Screening crystals of three elements for one particular formation energy

The task is to find, among 14 crystals of three elements, one with a formation energy of -1.919 eV/atom, give or take 0.070 eV/atom. Each candidate is calculated in turn with MACE-MPA-0 in MACE 0.3.16. Each candidate's mean nearest-neighbour distance is already known from past calculations. The table gathers them in one place.

| candidate | structure | mean nearest-neighbour distance (Å) |
|---|---|---|
| Sc2AgSn | F-43m | 3.0579 |
| AlB3N4 | P6_3mc | 1.6203 |
| Fe2Ni3Au3 | P-4m2 | 2.6496 |
| AlInP2 | R-3m | 2.5993 |
| LiSnP | P4/nmm | 2.5163 |
| MgCd5Te6 | Pm | 2.8616 |
| CoNiCu2 | P2/c | 2.4763 |
| Ag2SnCl6 | P4/mnc | 2.5198 |
| Hf3VN4 | Pm-3m | 2.2334 |
| LaZn3O4 | P-43m | 2.1071 |
| MnCoPd2 | Pmmm | 2.6816 |
| Zr3HfN4 | P4/mmm | 2.2664 |
| Ni2CuSn | Pmm2 | 2.6108 |
| ScBP2 | Cm | 2.1325 |

For crystals of three elements, the mean nearest-neighbour distance and the formation energy tend to rise together. Earlier results show that a larger mean nearest-neighbour distance mostly means a higher formation energy. The search follows that hint.

1. Starting with Hf3VN4, we get -1.634 eV/atom.
2. The result is too high. The next pick is LaZn3O4, with a smaller mean nearest-neighbour distance of 2.1071 Å. It returns -1.872 eV/atom.

The result falls within the tolerance. This is the crystal the search set out to find.